To find the pressure for which the minimum direct gap of SrSe (rock salt) is 3.994 eV (within 0.020 eV), I ran a series of G0W0@PBE calculations in VASP. The structures used here are those obtained from an earlier relaxation with r2SCAN. Only 0, 2, 4 and 8 GPa can be used as settings.

At 0 GPa, the first calculation yields 4.202 eV. First run: an extreme setting, and the value is too high. There is nothing further out in that direction, so the search moves the other way. 4 GPa gives 4.003 eV. This is within the tolerance of the target, so I stopped the search here.